# TiSi2O6 (C2): finding the biaxial strain in the (001) plane that gives a chosen volume per atom

At which biaxial strain in the (001) plane does the volume per atom of TiSi2O6 (C2) come to 13.54 Å³, within 0.03 Å³? I answered this with PBEsol calculations in CP2K 2026.2. The available settings are -2.4, -1.6, -0.8 and 0 %. No runs are possible between or beyond these values.

My first run was at 0 %. It gave 14.12 Å³. At this point the result was too high. It is known that stretching a crystal usually gives it more volume, and that told me which side to search on. The next setting was −0.8 %, with a result of 13.93 Å³. The last two runs put the target at about −2.44 % on a straight line. At −2.4 %, the nearest available setting, I got 13.52 Å³. Since this lies within the tolerance, no further runs were needed. The search took three runs in total.